Among 13 crystals that contain niobium, we look for one with a density of 9.1 g/cm³, within 0.3 g/cm³. The density is calculated with PBEsol in VASP for one candidate after another.

Each candidate's mean atomic mass is already available. The table below collects these values.

```
candidate         mean atomic mass (u)
NbPt2 (Immm)                    161.02
Nb4VRuN6 (P3m1)                  50.64
Hf2TiNbN4 (R3m)                  69.22
TiNb2N3 (P4/mmm)                 45.95
Nb3V2N5 (Amm2)                   45.06
TaNb2P3 (I4/mmm)                 76.61
NbAs2 (C2/m)                     80.92
TaNbP2 (C2)                      83.95
TaNb2P3 (P3m1)                   76.61
TiNb2VO8 (C222)                  34.38
KNbS3 (R3m)                      45.64
NbVN2 (P321)                     42.97
LiSc2NbO6 (Pm)                   28.58
```

Earlier results for crystals that contain niobium show that those with a higher mean atomic mass mostly have a higher density. We use this to guide the choice.

1. The first candidate is NbPt2, and its density comes out as 17.2 g/cm³.
2. Too high, then, and so the next candidate should have a lower mean atomic mass. We take NbAs2 (80.92 u) and find 7.6 g/cm³.
3. A straight line through the last two results puts the target at a mean atomic mass of about 93.44 u. Among the crystals left, TaNbP2 comes nearest, with 83.95 u, and it gives 9.0 g/cm³.

This crystal meets the requirement, which completes the search.